We seek, among 8 crystals of space group Cm that contain sulfur, a crystal with a minimum direct gap of 0.4 eV. A deviation of 0.1 eV is accepted. Each candidate is calculated separately with PBE+D3(BJ), using VASP.

The table below gives the mean nearest-neighbour distance of each candidate, taken from earlier calculations.

```
candidate   mean nearest-neighbour distance (Å)
Mo3Te2Se3S                                 2.52
Mo2TeSe2S                                  2.52
BiSb3S6                                    2.68
ZrHfSe2S2                                  2.58
Mo2TeSeS2                                  2.48
PtSn3Se2S6                                 2.53
As2Se2S                                    2.46
Sn5SeS9                                    2.59
```

Earlier results suggest a rule that holds for crystals of space group Cm that contain sulfur. Where the mean nearest-neighbour distance is larger, the minimum direct gap is mostly smaller. We follow this rule in choosing candidates. First, Mo2TeSeS2 is calculated. Its minimum direct gap is 1.2 eV. Too high. We move to a larger mean nearest-neighbour distance and select BiSb3S6, with 2.68 Å. There the value is 0.3 eV. The result matches the target of 0.4 eV. This crystal is the one sought.